Matching a wanted band gap within crystals of space group R3

I wanted to find, among 8 crystals of space group R3, one with a band gap of 4.4 eV give or take 0.2 eV. Each candidate was calculated in turn with PW91 in FLEUR MaX-R8.1. The structures were relaxed beforehand with PBE, not with the method used for these values. The table below gives the known mean atomic mass of each candidate.

| candidate | mean atomic mass (u) |
|---|---|
| SiGe | 50 |
| Li2TaNbO6 | 38 |
| ScAl3O6 | 22 |
| Ru4Ge3Pb | 104 |
| ScAl2InO6 | 31 |
| Mg2SiSnO6 | 29 |
| AlGa2InO6 | 38 |
| MgTi2ZnO6 | 28 |

I chose the next candidate using a trend from earlier results: for crystals of space group R3, a higher mean atomic mass mostly means a smaller band gap.

1. I started with AlGa2InO6, which gives 2.4 eV.
2. The value is too low, so ScAl3O6 is tried next for its lower mean atomic mass of 22 u. It gives 5.1 eV.
3. The straight line through the last two points hits the target around a mean atomic mass of 26 u. MgTi2ZnO6 is closest among the rest, with 28 u, and gives 3.2 eV.

After three runs, I have to stop here without a match. Going by the results so far and the rule I used to choose candidates, the crystal I'm after should have a mean atomic mass between 22 u and 28 u, but none of the candidates I haven't tried yet falls in that range. The closest I got was 5.1 eV for ScAl3O6.